The question was at which share of Mg replaced by Zn the Debye temperature of MgO (rock salt) reached 792 K, within 20 K. We answered it with PBEsol calculations in VASP 6.6.1. The available settings were 0, 25, 50, 75 and 100 %. No others could be used.

At 75 %, the first run gave 574 K. This was too low. With one run only, the direction was unknown. A run at 50 % gave 667 K. We drew a straight line through the last two results. It hit the target near 16 %. We ran the closest setting, 25 %, and got 781 K. This was within the tolerance. The search stopped.